Identifying a crystal of suitable Fermi velocity among crystals of space group I4/mmm

The task is to identify which of 10 crystals of space group I4/mmm reaches a Fermi velocity of 5.30 ×10⁵ m/s within 0.30 ×10⁵ m/s. Calculations with PBE in VASP treat one candidate at a time. The mean nearest-neighbour distance of the candidates, as obtained in earlier calculations, is summarised in the following table.

| candidate | mean nearest-neighbour distance (Å) |
|---|---|
| AgTe2Se | 2.9184 |
| LaB2 | 1.9341 |
| Au | 2.9275 |
| TaAl3 | 2.7284 |
| Ni2PdPt | 2.6349 |
| Ni2W | 2.5295 |
| MnNi2 | 2.5101 |
| ZrCd2 | 3.1074 |
| Cu2Ir | 2.6008 |
| ZrAl3 | 2.8387 |

Among crystals of space group I4/mmm, a larger mean nearest-neighbour distance mostly goes with a higher Fermi velocity, according to earlier results. The search makes use of this.

The calculation for Au, taken first, yields 13.33 ×10⁵ m/s.

To bring the value down, the next candidate is LaB2, with a smaller mean nearest-neighbour distance of 1.9341 Å. Its result is 5.26 ×10⁵ m/s.

This is the crystal that was looked for, and the search ends.